## Search over biaxial strain in the (010) plane for the target strain normal to the plane of Li2Pd7Pt7 (Cm)

Objective: find the biaxial strain in the (010) plane at which the strain normal to the plane of Li2Pd7Pt7 (Cm) reaches 1.6 %, within 0.1 %. Method: PET-OMat-S calculations in UPET 0.3.1. Runs are available only at the following settings: -1.6, -0.8, +0.8 and +1.6 %.

A first calculation at -0.8 % returns 0.7 %. The current value is too low. Since a crystal that is stretched in a plane usually gets thinner across it, the next run uses -1.6 %. It gives 1.6 %. The result meets the target of 1.6 % within tolerance. The search ends after two runs.